This memo reports a search among 11 crystals with the cubic perovskite structure for one with a Debye temperature of 639.6 K, to within 10.0 K. Candidates are calculated one after another with LDA using VASP.

The table below lists the mean nearest-neighbour distance of each candidate, taken from earlier calculations.

| candidate | mean nearest-neighbour distance (Å) |
|---|---|
| KTaO3 | 2.145 |
| BaVO3 | 2.093 |
| BaTaO3 | 2.191 |
| SrTiO3 | 2.091 |
| ZrSnO3 | 2.221 |
| NaMoS3 | 2.523 |
| TiGeO3 | 2.063 |
| SrSnO3 | 2.185 |
| NaMoSe3 | 2.657 |
| NaTaO3 | 2.125 |
| TiSnO3 | 2.096 |

For crystals with the cubic perovskite structure, earlier results link a larger mean nearest-neighbour distance to a lower Debye temperature in most cases. The choice of candidates follows that trend.

1. Run 1: SrSnO3, with 551.2 K.
2. The value is below target. A smaller mean nearest-neighbour distance should help, so SrTiO3 (mean nearest-neighbour distance 2.091 Å) was run next and gives 711.1 K.
3. On a linear estimate, the target corresponds to a mean nearest-neighbour distance of about 2.133 Å. Running NaTaO3, the closest remaining candidate at 2.125 Å, gives 598.7 K.
4. That is too low, so a crystal with a smaller mean nearest-neighbour distance is next: BaVO3, with a mean nearest-neighbour distance of 2.093 Å. It gives 640.0 K.

This is the crystal the search was looking for, so it ends here.